This section determines the biaxial strain in the (10-10) plane required for Si3N4 (P6_3/m) to reach a density of 3.185 g/cm³ within 0.008 g/cm³. All runs were performed in SIESTA 5.4.2 at the PBE level. No settings other than -2, -1, 0, +1 and +2 % are accessible in the calculations.

The search was started at 0 %, where a value of 3.106 g/cm³ was obtained. As the result is too low and stretching a crystal usually lowers its density, the search was moved accordingly. With -1 %, 3.148 g/cm³ was obtained. From a straight line through the last two points, the target is expected at approximately -1.9 %, so the nearest available setting, -2 %, was used next, giving 3.190 g/cm³. This is within the tolerance of the target, and the search was ended after three runs.

All runs described above are listed in the following table in the order in which they were carried out.

```
strain (%)	density (g/cm³)
0	3.106
-1	3.148
-2	3.190
```